For La2O3 (P-3m1), we look for the pressure at which the maximum zone-centre phonon frequency without LO shift equals 459.20 cm⁻¹ within a tolerance of 1.00 cm⁻¹. The answer is found by running PBEsol calculations in VASP 6.6.1 at several settings. Because runs are possible only at 0, 3, 6 and 9 GPa, any setting outside this list lies beyond what the data set can address.

Starting at 0 GPa, the value obtained is 438.77 cm⁻¹. The search began at one end of the settings, where the result turned out too low. Only one direction was left open after that, and the following run, at 6 GPa, gave 456.12 cm⁻¹.

The previous step was in the right direction but too small. A run further on, at 9 GPa, returns 463.32 cm⁻¹. Between the neighbouring settings 6 GPa and 9 GPa the result passes the target of 459.20 cm⁻¹, but neither of them lands within the tolerance, and no setting satisfies the search. The nearest result belongs to 6 GPa, with 456.12 cm⁻¹. Interpolating linearly between the two gives an estimate of about 7.3 GPa.